The aim was to find the biaxial strain in the (0001) plane that brings the maximum zone-centre phonon frequency without LO shift of ZnCd5S6 (P3m1) to 319.20 cm⁻¹, within a tolerance of 0.40 cm⁻¹, on the basis of PBEsol calculations carried out in the unnamed plane-wave code. Runs can be carried out only at -1, -0.5, 0, +0.5 and +1 %, with no intermediate settings.

The first run, at 0 %, gives 321.06 cm⁻¹. The result lies above the target. Because the direction of change is not yet known, a second run at −1 % was performed, which gives 325.40 cm⁻¹. A straight line through the last two runs reaches the target at about +0.43 %. The nearest available setting is +0.5 %, which gives 319.07 cm⁻¹. This value is within the tolerance, so the search ends after three runs.